AgPt3 (Cu3Au type): biaxial strain in the (110) plane required for a target volume per atom

The biaxial strain in the (110) plane is sought at which AgPt3 (Cu3Au type) has a volume per atom of 15.18 Å³, within 0.01 Å³, using calculations with EAM in LAMMPS 22 Jul 2025. Calculations are available only at 0, +0.5, +1 and +1.5 %.

At 0 %, the first run yields 15.06 Å³. It is known that stretching a crystal usually gives it more volume. As the current value is too low, the next run uses +0.5 % and gives 15.13 Å³. A straight line through the last two runs reaches the target at about +0.86 %. The nearest available setting, +1 %, gives 15.20 Å³. Neither +0.5 % nor +1 %, adjacent among the available settings, gives a result within the tolerance, although the target of 15.18 Å³ lies between them. The better of the two is +1 %, with 15.20 Å³. A straight line through both results meets the target at roughly +0.86 %.